# Screening point defects in crystals that contain arsenic for a target maximum gap near the Fermi level

Using r2SCAN+D3(BJ)-ATM in the unnamed plane-wave code, we calculate the maximum gap near the Fermi level of one candidate after another from 11 point defects in crystals that contain arsenic until one comes within 0.050 eV of 1.035 eV. Earlier calculations give the change in volume per atom for every candidate, as set out in the following table.

| candidate | crystal structure | defect | change in volume (%) |
|---|---|---|---|
| Al2GaInAsP3 | Cm | Mg-doped, cell of 48 atoms | 0.577 |
| Ga5As4P | Cm | Se-doped, cell of 50 atoms | 1.102 |
| In6As5P | P3m1 | Ga-doped, cell of 48 atoms | -0.912 |
| Ga6AsP5 | Cm | Si-doped, cell of 36 atoms | -0.629 |
| Al5In2As4P3 | R3m | Sn-doped, cell of 42 atoms | 1.845 |
| As2Te3 | R-3m | Bi-doped, cell of 35 atoms | -1.009 |
| Al4SbAsP2 | R3m | Se-doped, cell of 32 atoms | -1.779 |
| GaInAsP | Cm | 16.7% Si | 0.454 |
| Ga3AlAs4 | P-4m2 | Si-doped, +1% biaxial strain in the (001) plane, cell of 32 atoms | -0.529 |
| Al2Ga2As3P | P-4m2 | Se-doped, cell of 32 atoms | 0.857 |
| In6AsP5 | C222 | Mg-doped, cell of 24 atoms | -0.558 |

For point defects in crystals that contain arsenic, previous results indicate that the maximum gap near the Fermi level is mostly larger where the change in volume per atom is larger. The search makes use of this when choosing the next crystal. We start with Bi-doped As2Te3. Its maximum gap near the Fermi level is 0.219 eV. As the result lies below the target, the next choice is Se-doped Ga5As4P, with a larger change in volume per atom of 1.102 %. It gives 1.183 eV. The last two results, taken on a straight line, point to a change in volume per atom of about 0.778 %. We therefore take Se-doped Al2Ga2As3P, whose change in volume per atom of 0.857 % is nearest, and obtain 1.469 eV. Contrary to the rule of thumb, Se-doped Al2Ga2As3P takes us further from the target. Clearly change in volume per atom is not the only factor, and we continue. As the result lies above the target, the next choice is Si-doped Ga3AlAs4, with a smaller change in volume per atom of -0.529 %. It gives 1.007 eV. Since this agrees with 1.035 eV, the crystal sought has been found, after four runs.